Among 11 crystals that contain boron I want to find one with a shear modulus of 63 GPa, within 4 GPa. The shear modulus is computed with PET-MAD-S 1.6 in UPET 0.3.1 for one candidate after another.

Here is the mean nearest-neighbour distance of each candidate, as found in earlier calculations.

```
candidate,structure,mean nearest-neighbour distance (Å)
Al3BSb4,P-4m2,2.556
AlB2N3,I-4m2,1.645
AlBAs2,P-4m2,2.226
CaPdBN,P4/nmm,1.842
Ga2BP3,Cmc2_1,2.107
AlB4As5,R3m,2.102
Al2InBSb4,P3m1,2.557
YB6,Pm-3m,1.814
AlB2P3,I-4m2,2.058
Al2GaBN4,Fmm2,1.741
AlGaInBSb4,Cm,2.505
```

For crystals that contain boron, I know from earlier results that the shear modulus mostly falls as the mean nearest-neighbour distance rises. Where I need a lower shear modulus, I pick a candidate whose mean nearest-neighbour distance is larger.

To begin, I calculate Al3BSb4 and obtain a shear modulus of 35 GPa.

That is too low, so I turn to a crystal with a smaller mean nearest-neighbour distance: AlGaInBSb4, at 2.505 Å. It gives 31 GPa.

With AlGaInBSb4 the value went the wrong way, contrary to the rule of thumb. Clearly the mean nearest-neighbour distance does not decide everything, and the search continues. Since the value lies below the target, I choose a crystal with a smaller mean nearest-neighbour distance. This is AlBAs2 (2.226 Å), which gives 64 GPa.

That is within the tolerance, so this is the crystal I was looking for.